The aim is to find, among 14 crystals of the CsCl type, a crystal with a mean nearest-neighbour distance of 2.82 Å, to within 0.03 Å. Each candidate is calculated in turn with revPBE in GPAW.

For guidance, here is the mean atomic mass of each candidate, known beforehand.

| candidate | mean atomic mass (u) |
|---|---|
| TiCo | 53.4 |
| InPd | 110.6 |
| NbCu | 78.2 |
| InRh | 108.9 |
| AlFe | 41.4 |
| AlNi | 42.8 |
| GaCo | 64.3 |
| VFe | 53.4 |
| YZn | 77.1 |
| TiFe | 51.9 |
| InSb | 118.3 |
| AlCo | 43.0 |
| AlPd | 66.7 |
| SrCd | 100.0 |

I rely on a trend from earlier results for crystals of the CsCl type: those whose mean atomic mass is higher mostly have a mean nearest-neighbour distance that is larger.

My first run is for AlPd. The mean nearest-neighbour distance is 2.68 Å. Too low. I pick NbCu, with a higher mean atomic mass of 78.2 u, and get 2.72 Å. Drawing a straight line through the last two points, I expect the target at a mean atomic mass of roughly 106.9 u. I pick InRh (108.9 u) and get 2.82 Å. The result is close enough to 2.82 Å. I take this crystal as the answer.